Tuning the lattice parameter a of Pt2TeSe3 (single layer) through the share of Se replaced by S

We search for the share of Se replaced by S that gives Pt2TeSe3 (single layer) a lattice parameter a of 3.7907 Å within 0.0070 Å. The lattice parameter a is calculated with PBE+D3(BJ) in GPAW 26.7.0. Only the settings 0, 16.7, 50, 83.3 and 100 % are available for calculation.

At 50 %, the first run yields 3.7433 Å. The value is too low. The direction is not yet known, so a further run is made at 16.7 %. It yields 3.7901 Å. This result matches the target of 3.7907 Å within the tolerance. The search ends here, after two runs.